Selecting one of the crystals of space group P1 that contain phosphorus by its bulk modulus

I am looking for a crystal among 11 crystals of space group P1 that contain phosphorus whose bulk modulus is 57 GPa, give or take 3 GPa. Each candidate is calculated separately with SevenNet-l3i5 in SevenNet. From earlier calculations I already have the mean nearest-neighbour distance of every candidate. They are listed here.

```
candidate        mean nearest-neighbour distance (Å)
Ga4Sb2AsP                                      2.482
GaInP2N4O2                                     1.683
Ba2AsPBr2                                      2.830
Ni4SbAsP2S4                                    2.262
AlGaIn4As4P2                                   2.488
Cd2Ge2Bi2AsP                                   2.559
Al3Ga3PN5                                      1.955
Al2GaInSbP3                                    2.440
Cd4Si3GeAs4P4                                  2.388
Cd4SiGe3As4P4                                  2.422
RbKIn2B2P4H2O18                                1.577
```

Earlier results for crystals of space group P1 that contain phosphorus show that those with a larger mean nearest-neighbour distance mostly have a lower bulk modulus. This relation guides the choice among the candidates. I began with Ba2AsPBr2. Its bulk modulus comes out as 31 GPa. That is too low, so the next candidate should have a smaller mean nearest-neighbour distance. I chose Cd2Ge2Bi2AsP, whose mean nearest-neighbour distance is 2.559 Å. It gives 37 GPa. Linear estimate from the last two results: a mean nearest-neighbour distance of about 1.656 Å. Nearest remaining candidate: GaInP2N4O2, with 1.683 Å. Result: 106 GPa. A linear estimate from the last two results points to a mean nearest-neighbour distance near 2.305 Å. The closest remaining crystal is Ni4SbAsP2S4, at 2.262 Å, which gives 107 GPa. This is against the rule of thumb: Ni4SbAsP2S4 lies further from the target than before. Other factors besides mean nearest-neighbour distance play a part, so I keep searching. Since the result is above the target, I picked a crystal with a larger mean nearest-neighbour distance: AlGaIn4As4P2, at 2.488 Å. It gives 56 GPa. This crystal meets the criterion, so I stopped after five runs.